**Which of the crystals that contain hafnium has the desired effective electron mass?**

One at a time, 12 crystals that contain hafnium are examined with PBE+U in VASP to find a crystal whose effective electron mass comes to 0.502 mₑ, within 0.060 mₑ. The following table gives the band gap for every candidate, taken from earlier calculations.

```
candidate,structure,band gap (eV)
ZrHf3O8,Pm-3m,3.43
HfTiPb2O6,Fm-3m,2.56
Hf3SnO8,Pm-3m,0.50
HfZn2SiO6,R3,3.78
CsRbHf2Cu2N4,I-42m,0.52
Hf3TiO8,Pm-3m,2.21
SrCaHf2O6,P4/mmm,3.71
Hf2GeO6,C222,4.27
Hf2TiSiO8,I-4m2,3.91
BaHfAl2O6,R32,3.16
HfTiPb2O6,P4mm,2.45
HfSnO3,cubic perovskite,1.80
```

Earlier results for crystals that contain hafnium show that those with a larger band gap mostly also have a larger effective electron mass, and this guides the choice among the candidates. For ZrHf3O8, the first crystal examined, the result is 0.893 mₑ. With the value above the target, HfTiPb2O6 (Fm-3m) is chosen for its smaller band gap of 2.56 eV. Its result is 0.275 mₑ. Linear estimation gives a band gap of about 2.88 eV for the target. Among the candidates left, BaHfAl2O6 lies nearest at 3.16 eV, and its result is 0.531 mₑ. The result identifies this crystal as the one sought, which concludes the search.